# Adjusting strain along [100] under uniaxial stress to reach a target transverse strain in Si13Ge3 (Cm)

At which strain along [100] under uniaxial stress does the transverse strain of Si13Ge3 (Cm) come to -0.486 %, to within 0.050 %? This question is addressed through SevenNet-0 calculations carried out in SevenNet 0.13.0. The available settings are limited to -2, -1, +1 and +2 %, and calculations at intermediate values are not possible.

The initial run was made at -1 % and produced 0.266 %. It is established that a crystal that is stretched in one direction usually shrinks across it. Given that the value so far is too high, the next setting to examine is +1 %, and its result is -0.259 %.

A straight line through the last two runs reaches the target at about +1.9 %. The nearest available setting is +2 %, which gave -0.512 %. The tolerance is met, and the search is accordingly closed.

A summary of every run described above follows, listed in the order in which the runs were completed.

```
strain (%)  transverse strain (%)
-1                          0.266
1                          -0.259
2                          -0.512
```